To find the thickness of a film with (10-10) faces that brings the mean nearest-neighbour distance of CoS (NiAs type) to 2.2377 Å (within 0.0002 Å), a series of r2SCAN calculations was run in the unnamed code. Runs are available only at 5.7, 8.6, 11.4 and 14.3 Å.

At 11.4 Å, the starting point, the result is 2.2502 Å.

A second point is needed to find the direction, as the value is too high. At 14.3 Å it is 2.2601 Å.

Going the other way, a run at 5.7 Å gives 2.2371 Å.

Between 5.7 Å and 11.4 Å the target is crossed. A run at 8.6 Å gives 2.2377 Å.

Since this is within tolerance, the search ends after four runs.